### Selecting among sheets that contain selenium by interlayer binding energy

For 14 sheets that contain selenium, the interlayer binding energy is calculated with r2SCAN+D3(BJ) in GPAW, candidate by candidate, until one reaches 0.2828 J/m² within 0.0060 J/m². Earlier calculations provide the layer spacing for the candidates as follows.

| candidate | form | layer spacing (Å) |
|---|---|---|
| Ga2TeSe | turned 180°, Se over Ga | 8.296 |
| HfSeS | turned 180°, Se over S | 6.642 |
| SnSe2 | parallel, Se over a deeper Se | 6.244 |
| TiSe2 | parallel, Se over Ti | 6.265 |
| BiSbSe3 | parallel, Se over a deeper Se | 9.732 |
| GaInTeSe | parallel, Te over In | 8.478 |
| Bi2TeSe2 | turned 180°, Se over Se | 11.002 |
| GeSeS | turned 180°, Se over Se | 6.000 |
| GaInSe2 | parallel, Se over Ga | 8.306 |
| Al2SeS | parallel, Se over Al | 8.088 |
| Bi2Te2Se | parallel, Te over Se | 11.227 |
| HfTeSe | parallel, Se over Hf | 6.668 |
| In2SeS | turned 180°, S over Se | 9.036 |
| SnSeS | parallel, S over S | 6.106 |

Earlier results for sheets that contain selenium show that those with a larger layer spacing mostly have a lower interlayer binding energy. The search uses this to choose the next candidate. For Ga2TeSe, the first candidate, the result is 0.2431 J/m². The result is too low, so the next candidate has a smaller layer spacing: HfTeSe, with 6.668 Å. It gives 0.2856 J/m². The result is close enough to the target, and the search stops at this crystal.